Here are 13 crystals of two elements. We want one whose minimum direct gap comes to 3.158 eV, within 0.100 eV. Candidates are calculated one after another with PBE in Quantum ESPRESSO. A separate method, rev-vdW-DF2, was used to relax the structures first. Each candidate comes with a known mean atomic mass:

```
candidate   structure  mean atomic mass (u)
PbO            Pmn2_1                111.60
SnO            Pmn2_1                 67.35
GeF2           rutile                 36.88
WS2          P6_3/mmc                 82.65
CdS         NiAs type                 72.23
SnO            Cmc2_1                 67.35
BN               Fmm2                 12.41
GeF2             Pnma                 36.88
BN                R3m                 12.41
GeF2       P2_12_12_1                 36.88
PbO            P4/nmm                111.60
SiC            P6_3mc                 20.05
GeSe             Pnma                 75.80
```

Among crystals of two elements, a higher mean atomic mass usually goes with a smaller minimum direct gap. The search uses this as a guide.

First up is PbO (Pmn2_1), with a result of 1.815 eV. The result falls short. We turn to a crystal with a lower mean atomic mass: WS2, at 82.65 u. Its result is 1.798 eV. The result for WS2 moved away from the target, against the rule of thumb. So the mean atomic mass is not all that counts. The search goes on. As the value is below the target, GeF2 (rutile) is chosen next for its lower mean atomic mass of 36.88 u, and it gives 3.045 eV. This is below the target. A candidate with a lower mean atomic mass should help, and SiC has one, at 20.05 u. Its result is 3.131 eV. That result is close enough to the target of 3.158 eV. The search ends with this crystal.